### Exercise: searching crystals that contain indium for a wanted volume per atom

The task is to find, among 14 crystals that contain indium, a crystal whose volume per atom is 27.11 Å³. A deviation of 0.90 Å³ is allowed. The calculations use PBE in VASP 6.6.1, one crystal after another. The mean atomic mass of each candidate is already known. It is listed below.

<table>
<tr><th>candidate</th><th>structure</th><th>mean atomic mass (u)</th></tr>
<tr><td>BaSr3Ta2In2O12</td><td>I4mm</td><td>59</td></tr>
<tr><td>Ti4AlInC2</td><td>P-6m2</td><td>45</td></tr>
<tr><td>NaInSi2O6</td><td>C2/c</td><td>29</td></tr>
<tr><td>Sc3GaInN5</td><td>R3m</td><td>39</td></tr>
<tr><td>AlGa6InN8</td><td>P-42m</td><td>42</td></tr>
<tr><td>Al5In</td><td>P2/m</td><td>42</td></tr>
<tr><td>AlGa6InP8</td><td>Pm</td><td>50</td></tr>
<tr><td>V2InC</td><td>P6_3/mmc</td><td>57</td></tr>
<tr><td>AlIn4Sb4As</td><td>Imm2</td><td>105</td></tr>
<tr><td>Sr2LuIn</td><td>Heusler</td><td>116</td></tr>
<tr><td>AlIn5Sb4As2</td><td>P3m1</td><td>103</td></tr>
<tr><td>Lu6InFe2</td><td>Immm</td><td>142</td></tr>
<tr><td>AlIn3N4</td><td>Cmmm</td><td>53</td></tr>
<tr><td>Li2In2SiGe3O12</td><td>P1</td><td>34</td></tr>
</table>

Earlier results for crystals that contain indium show that those with a higher mean atomic mass mostly have a larger volume per atom. We use this to choose the next candidate. Start with AlGa6InN8. Its volume per atom is 12.10 Å³. The result lies below the target. So we turn to AlIn5Sb4As2, which has a higher mean atomic mass of 103 u. Its value is 33.03 Å³. The result lies above the target. So we turn to BaSr3Ta2In2O12, which has a lower mean atomic mass of 59 u. Its value is 14.36 Å³. The results so far and the search rule place the wanted mean atomic mass between 59 u and 103 u. None of the untried candidates has a mean atomic mass in that range. The closest result was that of AlIn5Sb4As2, at 33.03 Å³. The search ends here after three runs.